## The effective electron mass of crystals of space group C2: a targeted search

The question addressed here is which of 13 crystals of space group C2 reaches an effective electron mass of 0.10 mₑ, allowing a deviation of 0.02 mₑ. Candidates were calculated singly with r2SCAN in the unnamed plane-wave code. The band gap of each candidate is known from earlier calculations and is listed in the table below.

| candidate | band gap (eV) |
|---|---|
| Sn2CO6 | 2.045 |
| Li2Ga2SeS3 | 3.351 |
| Mg2Cd2HgTe3Se2 | 1.382 |
| Cd2Sn2AsP3 | 0.564 |
| V2MnCdO7 | 1.155 |
| Si3Ge3N8 | 3.548 |
| NaLiIn4Ag2S8 | 1.635 |
| ZnAg2SiSe2S2 | 1.249 |
| Al3Ga2InSb4P2 | 0.618 |
| ZnAu2SiSe2S2 | 1.020 |
| Ge2SnO6 | 3.340 |
| Ga2CuAgTe2S2 | 0.769 |
| NaLi3H8N4 | 3.175 |

For crystals of space group C2, earlier results indicate that the effective electron mass is mostly larger where the band gap is larger. The choice of candidates follows this tendency.

Starting with Mg2Cd2HgTe3Se2, the result is 0.14 mₑ. The value lies above the target. ZnAg2SiSe2S2, whose band gap is smaller at 1.249 eV, is therefore calculated next and gives 0.18 mₑ. Contrary to the rule of thumb, the result for ZnAg2SiSe2S2 moved away from the target, so the band gap is evidently not the only factor. The search continues. To lower the result, a candidate with a smaller band gap is needed. ZnAu2SiSe2S2, at 1.020 eV, gives 0.23 mₑ. Against the rule of thumb, ZnAu2SiSe2S2 takes the result further from the target. This indicates that the band gap does not account for everything, and the search is continued. As the result exceeds the target, the search moves to a smaller band gap. The next candidate, Ga2CuAgTe2S2 (0.769 eV), yields 0.12 mₑ. This crystal meets the target within the tolerance and is the one sought.